## Screening crystals that contain zinc by band gap

9 crystals that contain zinc are candidates. Target band gap: 0.437 eV, within 0.090 eV. Each is calculated in turn with PBEsol+D3 in GPAW 26.7.0. The input structures are PBEsol relaxed structures.

The candidates, with mean atomic mass as already known:

```
candidate            mean atomic mass (u)
Zn2CdHgSe2S2 (Pm)                      83
CaZn3O4 (P3m1)                         38
ZnSO4 (F-43m)                          27
Zn2C (antifluorite)                    48
ZnAu2SnTe4 (I-42m)                    136
Zn2Al3InO8 (Cm)                        32
MgZn3Se2S2 (Cmm2)                      55
Zn2TeS (R3m)                           73
Ba2ZnN2 (I4/mmm)                       74
```

Earlier results for crystals that contain zinc show that those with a higher mean atomic mass mostly have a smaller band gap. This guides the choice.

Beginning with MgZn3Se2S2, the result is 1.730 eV. The result is too high, so Zn2CdHgSe2S2 follows, its mean atomic mass higher at 83 u. Result 0.390 eV. This crystal meets the target of 0.437 eV within tolerance. Search ends.